The aim is to identify one of 10 crystals of space group P4/nmm with a longitudinal speed of sound of 3.844 km/s, accurate to 0.200 km/s, and SevenNet-0 calculations in SevenNet are carried out candidate by candidate.

As a starting point, the volume per atom of every candidate is available from earlier calculations, and these values are given in the following table.

| candidate | volume per atom (Å³) |
|---|---|
| PrAl2Ag2 | 20.96 |
| ZrHfN2 | 12.00 |
| MgHgBi | 26.58 |
| NdHS | 17.37 |
| CoNiPt | 12.56 |
| SrAgSCl | 23.54 |
| ZrCoBC | 10.82 |
| InAuBi | 27.53 |
| BaZnNF | 16.79 |
| CoSiGe | 13.95 |

Since earlier results for crystals of space group P4/nmm show that those with a larger volume per atom mostly have a lower longitudinal speed of sound, the volume per atom of each candidate offered a guide to where its longitudinal speed of sound would lie.

Beginning with ZrHfN2, one obtains a longitudinal speed of sound of 6.173 km/s. Too high a result leads next to PrAl2Ag2, whose volume per atom of 20.96 Å³ is larger, and the calculation gives 3.734 km/s. This crystal is therefore the one that was sought, and the search ended there.